**A search among crystals that contain vanadium for a given elastic constant C13**

An elastic constant C13 of 79 GPa, within 5 GPa, is sought among 15 crystals that contain vanadium, calculating the candidates one by one with PET-OMat-S in UPET.

Earlier calculations give the formation energy of each candidate, as listed in the table below.

| candidate | structure | formation energy (eV/atom) |
|---|---|---|
| Hf3V2CN4 | R-3m | -1.365 |
| V5CN4 | I4/m | -0.940 |
| VTlC2 | R3m | 0.980 |
| NbVC | P3m1 | -0.448 |
| VAlSb | P3_112 | -0.067 |
| LaVBN | P4/nmm | -0.818 |
| Ta2VN3 | P-6 | -1.066 |
| V3Fe3Co2 | P-4m2 | -0.078 |
| Hf2TiVN4 | I4/mmm | -1.576 |
| Hf4VN5 | R-3m | -1.641 |
| Zr2Hf2NbVN6 | P3m1 | -1.529 |
| VGeSnC | P3m1 | 0.650 |
| VAuTe2 | P-3m1 | -0.119 |
| V2Se8I | I422 | -0.436 |
| VCr4N5 | R-3m | -0.561 |

For crystals that contain vanadium, earlier results show that a higher formation energy mostly goes with a lower elastic constant C13, and this guides the choice. The calculation for Hf2TiVN4, taken first, yields 107 GPa. Since the result lies above the target, the next candidate should have a higher formation energy. The choice is Hf3V2CN4 (-1.365 eV/atom), giving 150 GPa. For Hf3V2CN4, the result departs from the target despite the rule of thumb. The formation energy is evidently not the only factor, and the search proceeds. Since the result is too high, NbVC is taken next, with its higher formation energy of -0.448 eV/atom. It gives 127 GPa. Too high. Moving to a higher formation energy, the next candidate is VAlSb (-0.067 eV/atom), which gives 76 GPa. This crystal matches the target, and the search ends here.